The target is a formation energy of −0.7421 eV/atom, within 0.0500 eV/atom, and the candidates are 11 crystals that contain aluminium. Calculations with PET-OMat-S+D3(BJ) in UPET 0.3.1 are run for one of them at a time. For each candidate the volume per atom is known from earlier calculations, and the values are as follows.

```
candidate      structure  volume per atom (Å³)
Sc2AlN3               R3                12.257
Al2Ga2Sb2AsP          Pm                25.123
Al3In3Sb2As3P       P31m                27.032
Al2GaAsP2          I-4m2                21.036
Al3Tl3Sb2AsP3       P31m                27.080
Al6GaP7            I-4m2                20.248
Y2Al3N5             R-3m                10.622
AlGaInN3            P2_1                12.320
Al3In2AsP4           R3m                22.749
Al2InSbAs2          Imm2                26.408
ZnAlGaSe4            I-4                23.662
```

For crystals that contain aluminium, earlier results suggest that where the volume per atom is larger, the formation energy is mostly higher as well. That points us toward the next candidate.

1. For Al3In2AsP4, the first candidate, the formation energy is −0.3749 eV/atom.
2. Too high. The next candidate, Al2GaAsP2, has a smaller volume per atom of 21.036 Å³ and gives −0.4582 eV/atom.
3. The result exceeds the target. Next comes AlGaInN3, with a smaller volume per atom of 12.320 Å³, and it gives −0.7315 eV/atom.

With this crystal the target of −0.7421 eV/atom is met, and the search ends after three runs.